### Biaxial strain in the (001) plane as a route to a target strain normal to the plane in TiSiO4 (Cmmm)

At which biaxial strain in the (001) plane does the strain normal to the plane of TiSiO4 (Cmmm) reach -0.82 %, within 0.10 %? Calculations with r2SCAN in VASP 6.6.1 answer this. The search is limited to the settings -2, -1, +1 and +2 %, since runs are possible there and nowhere else.

The first run, at +2 %, gives -1.06 %.

So far the result is too low. It is known that a crystal that is stretched in a plane usually gets thinner across it. This points to +1 % as the next setting, which gives -0.56 %.

The target of -0.82 % falls between two neighbouring settings, +1 % and +2 %. Neither result is close enough. The closer of the two is +2 %, which gives -1.06 %. Drawing a straight line between the results, the target corresponds to about +1.5 %.